## Matching a wanted volume per atom for MgZnSeS (P3m1) by adjusting the biaxial strain in the (0001) plane

For MgZnSeS (P3m1), which biaxial strain in the (0001) plane brings the volume per atom to 21.40 Å³, within 0.02 Å³? Each trial is an LDA calculation in VASP. The available settings are -1.5, -1, -0.5 and 0 %. There are no runs at any other setting.

At 0 %, the result is 21.81 Å³. The value so far is too high. Since stretching a crystal usually gives it more volume, the next setting to try is −1 %, on the side that this points to. It gives 21.53 Å³. On a straight line through the last two results, the target sits at about −1.46 %. At −1.5 %, the nearest setting, we get 21.39 Å³. That is close enough to 21.40 Å³, within the tolerance, so the search ends after three runs.